For LiTaO3 (R3c), the biaxial strain in the (0001) plane giving a strain normal to the plane of -0.30 % within 0.06 % is located with PET-MAD-S 1.6 calculations in UPET 0.3.1. Calculations can be carried out only at -1, -0.5, +0.5 and +1 %.

At -0.5 %, a value of 0.31 % is obtained. It is known that a crystal that is stretched in a plane usually gets thinner across it. With the current value too high, +1 % was therefore chosen next, and -0.59 % was obtained.

From a straight line through the last two results, the target is expected at about +0.52 %. The run at +0.5 %, the nearest possible, gives -0.30 %. The target of -0.30 % is thus met within the tolerance, and the search is concluded after three runs.